### The band gap of MgCd3S4 (R3m) as a function of strain along [0001] under uniaxial stress

For MgCd3S4 (R3m), we seek the strain along [0001] under uniaxial stress giving a band gap of 1.59 eV, with a tolerance of 0.01 eV, from PBE calculations carried out in SIESTA. Structural relaxation had been carried out with PBEsol before the present calculations. Calculations are available only at 0, +0.8, +1.6 and +2.4 %.

The first run, at 0 %, gives 1.62 eV. The first run sat at the edge of the available settings and exceeded the target. The search therefore moved inward to +1.6 %, where the result was 1.56 eV.

From the last two runs, a linear estimate puts the target at about +0.80 %. The closest available setting is +0.8 %, which gives 1.59 eV. The result meets the target of 1.59 eV within the tolerance, ending the search after three runs.